This section follows a search for the pressure that gives ReMo3Se4S4 (P3m1) a density of 7.19 g/cm³, within 0.02 g/cm³, the density being calculated with PBE+D3(BJ) in GPAW 26.7.0. Runs are possible at no settings other than 0, 1, 2 and 4 GPa, so the question can be answered only to within the spacing of this set.

A first calculation at 0 GPa yields 6.96 g/cm³. It is known that pressure raises the density. With the current value too low, this fixes the side on which the search must continue, and the run with 1 GPa returned 7.09 g/cm³. The last two runs, joined by a straight line, suggest that the target is reached at about 1.8 GPa. We therefore take 2 GPa, the nearest setting, and obtain 7.20 g/cm³. This lies within the tolerance, and the search ends here.